The aim is to determine the biaxial strain in the (0001) plane at which the density of Mg2ScSe3F (P-6m2) reaches 4.73 g/cm³ to within 0.02 g/cm³. The question is addressed through calculations with rSCAN in VASP 6.6.1. Runs were possible at -3, -1.5, 0, +1.5 and +3 % only, and the discussion below is confined to these settings.

As a starting point, the calculation at 0 % gives 4.52 g/cm³.

At -3 %, the calculation gives 4.73 g/cm³. This setting was selected because the preceding value was too low and because stretching a crystal usually lowers its density.

With this result, the target of 4.73 g/cm³ is met within the tolerance, and the search concludes after two runs.